We searched among 9 crystals of space group P6/mmm that contain copper for one with an elastic constant C33 of 412.53 GPa, within 10.00 GPa, calculating the elastic constant C33 of one candidate at a time with PBEsol in the unnamed plane-wave code.

Each candidate's formation energy had been calculated earlier. The values were as follows.

| candidate | formation energy (eV/atom) |
|---|---|
| TaCu2 | 0.013 |
| Nb4Cu3 | 0.014 |
| Cu2Mo | 0.236 |
| TiCu2 | -0.132 |
| LaCu2 | -0.168 |
| Cu3W4 | 0.286 |
| ThCu2 | -0.178 |
| Ta4Cu3 | 0.023 |
| Ni3CuSn2 | -0.047 |

Among crystals of space group P6/mmm that contain copper, earlier results showed that the elastic constant C33 was mostly higher where the formation energy was higher. The search followed this trend.

The search started with Cu2Mo. Its elastic constant C33 was 453.58 GPa.

The last value exceeded the target, so Ta4Cu3, with its lower formation energy of 0.023 eV/atom, was calculated next, giving 407.27 GPa.

With the value inside the tolerance around the target of 412.53 GPa, this crystal was the answer, found after two runs.